The task: find the pressure at which Al2Cu (antifluorite) has a volume per atom of 13.697 Å³, to within 0.100 Å³. Each run is a PBEsol calculation in GPAW. The choice is limited to 0, 5, 10 and 20 GPa, the only settings at which runs can be made.

At 0 GPa, the first result is 15.748 Å³. The value is too high. Since pressure lowers the volume per atom, the next setting to try is 5 GPa, which gives 15.073 Å³. A straight line through the last two runs reaches the target at about 15.2 GPa. The nearest available setting is 20 GPa, which gives 13.666 Å³. That is close enough to 13.697 Å³, so we stop.